**LiNbO3 (R3c): adjusting pressure to reach a chosen elastic constant C12**

Using PET-OMAD-S in UPET, we look for the pressure at which the elastic constant C12 of LiNbO3 (R3c) comes to 50.0 GPa, with a tolerance of 3.0 GPa. Only the settings 0, 4, 8 and 16 GPa are open to us for calculations.

We start at 8 GPa and obtain 79.9 GPa. The value lies above the target. Since a single run does not tell us the direction, we try 0 GPa next and obtain 48.2 GPa. This lies within the tolerance of the target, so the search ends after two runs. Interpolation between the runs places the exact value of 50.0 GPa at about 0.45 GPa.